### Density of SiGe5N8 (Pm) as a function of biaxial strain in the (001) plane

Goal: find the biaxial strain in the (001) plane at which SiGe5N8 (Pm) has a density of 5.02 g/cm³, within 0.01 g/cm³. We use r2SCAN calculations in VASP. Values are available at -0.8, 0, +0.8 and +1.6 %. Other settings have no entries.

The first run, at +0.8 %, gives 4.92 g/cm³. The value so far is too low. Since stretching a crystal usually lowers its density, the next run uses 0 %. It gives 4.97 g/cm³. Drawing a straight line through the last two results puts the target near -0.80 %. The closest setting we can use is -0.8 %. The result is 5.02 g/cm³. The result is within the tolerance, so no further run is needed.